A survey of crystals that contain chlorine in search of a wanted band gap

Suppose we need a crystal with a band gap of 5.125 eV, within 0.200 eV, from a set of 9 crystals that contain chlorine. Calculations with LAK in VASP are done for one candidate after another. The crystal structures had been relaxed beforehand with r2SCAN+rVV10. We already know the mean atomic mass of every candidate, as the table below shows.

```
candidate  structure  mean atomic mass (u)
SnICl           Pnma                  93.7
SnCl2       fluorite                  63.2
PbHCl2        P2_1/c                  69.8
HCCl2         P2_1/c                  21.0
SnCl2           Pnma                  63.2
SiHCl2        P2_1/c                  25.0
VMoP2Cl2       P-6m2                  46.6
SnCl2      CdI2 type                  63.2
SnHCl2        P2_1/c                  47.7
```

Earlier results for crystals that contain chlorine show that those with a higher mean atomic mass mostly have a smaller band gap. This guides the choice of the next candidate.

A first calculation for PbHCl2 yields a band gap of 1.098 eV.

That falls short, so a crystal with a lower mean atomic mass is next. For HCCl2, with a mean atomic mass of 21.0 u, we find 5.720 eV.

Joining the two most recent results by a straight line, the target should lie at a mean atomic mass of roughly 27.3 u. We therefore try SiHCl2 (25.0 u) and obtain 5.173 eV.

This is the crystal we wanted, and the search ended after three runs.